**Adjusting the strain along [1-100] under uniaxial stress until WMoC (P3m1) has the required density**

Goal: find the strain along [1-100] under uniaxial stress at which WMoC (P3m1) has a density of 13.264 g/cm³ (±0.010 g/cm³). All runs used WC in GPAW. Runs are only available at -4.5, -3, -1.5 and 0 %.

The first run, at 0 %, gives 13.080 g/cm³. Stretching a crystal usually lowers its density. With the current value too low, that points to -1.5 %, and the run there gives 13.177 g/cm³. The last two runs, joined by a straight line, put the target near -2.8 %. The closest available, -3 %, gives 13.271 g/cm³. Close enough to 13.264 g/cm³, so that ends the search after three runs.

The runs described above, in order:

```
strain (%),density (g/cm³)
0,13.080
-1.5,13.177
-3,13.271
```